Among 8 sheets that contain hafnium, we searched for one with an ionisation energy of 5.72 eV to within 0.08 eV. Each candidate was calculated in turn with rVV10 as implemented in the unnamed plane-wave code.

For each candidate, the band gap has been calculated previously. The values are collected below.

| candidate | form | band gap (eV) |
|---|---|---|
| HfTiGe2Te8 | 2 layers | 0.351 |
| Hf2TiSe4S2 | 2 layers | 0.182 |
| HfSe2 | single layer | 0.643 |
| HfW2O8 | single layer | 3.769 |
| Zr2Hf3SeS9 | 2 layers | 0.976 |
| ZrHf2Se4S2 | 2 layers | 0.671 |
| HfSn3S8 | 3 layers | 0.642 |
| HfIn2Se3 | 2 layers | 0.300 |

The search is guided by a trend seen in earlier results for sheets that contain hafnium. In these, a larger band gap is mostly accompanied by a higher ionisation energy.

We started with ZrHf2Se4S2, which gave 5.85 eV. To lower the result, the next candidate needed a smaller band gap. HfSn3S8, with 0.642 eV, gave 6.72 eV. With HfSn3S8, the result moved away from the target. This shows that the band gap is not the whole story. With the result above the target, we turned to Hf2TiSe4S2, whose band gap of 0.182 eV is smaller. It yielded 5.67 eV. It is therefore the crystal that was looked for. The search required three runs.